This search determines the strain along [001] under uniaxial stress that brings the volume per atom of SiGeO4 (I4_1md) to 8.50 Å³, within 0.01 Å³. Calculations use PET-MAD-S 1.6 and are performed in UPET 0.3.1. Runs are available only at the following settings: -2, -1, 0, +1 and +2 %.

Run 1, at +1 %: 8.58 Å³.

Because stretching a crystal usually gives it more volume, and the value obtained so far is too high, the search moves to 0 %. This run gives 8.55 Å³.

From a linear estimate the target lies at about -1.7 %. At -2 %, the nearest available setting, the value is 8.50 Å³.

This meets the target within the tolerance, which concludes the search.